## A search over crystals of space group R3 for a target formation energy

The goal is a formation energy of -2.049 eV/atom, within 0.090 eV/atom. The candidates are 12 crystals of space group R3. We compute them one by one using PBEsol in VASP 6.6.1. The table below lists the mean nearest-neighbour distance for each candidate. These values come from earlier calculations.

\begin{tabular}{lr}
\hline
candidate & mean nearest-neighbour distance (Å) \\
\hline
ScFeBi2O6 & 2.0595 \\
YAl4In3O12 & 1.9742 \\
InAu4Sb & 2.8173 \\
Zr3Sn3N8 & 2.0510 \\
Li7TiO6 & 1.9089 \\
GaAgSn2O6 & 2.0429 \\
Pt3Se4S2 & 2.4511 \\
MnRu3Ge4 & 2.4417 \\
AlIn3O6 & 1.9963 \\
ScAl2InO6 & 1.9246 \\
Ba3Al3Si2GeH3 & 2.1426 \\
MnFeBi2O6 & 2.0225 \\
\hline
\end{tabular}

Here is a rule of thumb for crystals of space group R3. When the mean nearest-neighbour distance is larger, the formation energy is mostly higher, too. Earlier results support this, and we use it to choose.

First up is Pt3Se4S2, which gives -0.409 eV/atom.

The result is too high, so the next mean nearest-neighbour distance should be smaller. AlIn3O6 has 1.9963 Å. It gives -1.994 eV/atom.

That is close enough to the target. This crystal is the one, and it took two runs to find.